Screening crystals that contain carbon for a target density

Aim: among 8 crystals that contain carbon, find one with a density of 3.4 g/cm³, within 0.3 g/cm³. Candidates are calculated one by one with PBE in the unnamed plane-wave code.

Known mean atomic mass of the candidates:

```
candidate            mean atomic mass (u)
Ru2C (antifluorite)                 71.38
Ti2OsC6 (Fm-3m)                     39.78
SiB5C (C2/m)                        13.45
Hf4C3 (P6/mmm)                     107.14
HfC (P1)                            95.25
Si3C (Cmmm)                         24.07
Pt2C (antifluorite)                134.06
HfBeC2N (P4/mmm)                    45.11
```

The choice is guided by earlier results for crystals that contain carbon: a higher mean atomic mass has mostly come with a higher density. First up is Ti2OsC6, at 7.9 g/cm³. The result is too high. Next comes SiB5C, whose mean atomic mass is lower (13.45 u). It gives 2.5 g/cm³. A straight line through the last two results puts the target at a mean atomic mass of about 17.84 u. Of those left, Si3C comes nearest (24.07 u) and gives 3.3 g/cm³. This crystal is the one the search was looking for.